# Pressure needed for a target lattice parameter c in Bi2O3 (P-3m1)

Target: a lattice parameter c of 5.9558 Å for Bi2O3 (P-3m1), within 0.0060 Å. Setting varied: pressure. Method: PBE+D4 in CP2K. Values are available at 0, 1.5, 3 and 4.5 GPa. Other settings have no entries.

We start at 4.5 GPa. This gives 5.8812 Å.

Because pressure usually shortens the lattice parameters, a value that is too low calls for a move to 3 GPa. The run with 3 GPa gives 5.9196 Å.

Drawing a straight line through the last two results puts the target near 1.6 GPa. The closest setting we can use is 1.5 GPa. The result is 5.9588 Å.

This is within the tolerance. The search ends here.

Below is the full list of runs, in the order they were made.

```
pressure (GPa)	c (Å)
4.5	5.8812
3	5.9196
1.5	5.9588
```